**Finding the biaxial strain in the (001) plane at which VCo3N (Pm-3m) reaches a target volume per atom**

At which biaxial strain in the (001) plane does the volume per atom of VCo3N (Pm-3m) come to 10.76 Å³, within 0.01 Å³? This was determined from PBE calculations in VASP. Only the settings 0, +0.5, +1 and +1.5 % are accessible in the present set of runs.

Starting from +0.5 %, we obtain 10.62 Å³. At this stage the result was too low. It is known that stretching a crystal usually gives it more volume, so +1.5 % was chosen next, giving 10.76 Å³. No further settings were tried, as this value falls within the tolerance. The search thus required two runs.